Using VASP with PBE, the search determines the biaxial strain in the (0001) plane at which the mean nearest-neighbour distance of Cd2GeSnO6 (R3) equals 2.0362 Å, within a tolerance of 0.0010 Å. No runs can be made between the listed settings, which are 0, +0.8, +1.6 and +2.4 %.

A first calculation at +2.4 % yields 2.0433 Å.
The value obtained so far is too high. Because stretching a crystal usually moves its atoms apart, the search moves to +0.8 %, which gives 2.0281 Å.
A straight line through the last two runs reaches the target at about +1.65 %. The nearest available setting is +1.6 %, which gives 2.0356 Å.
The value is close enough to the target, and the workflow ends the search at this point.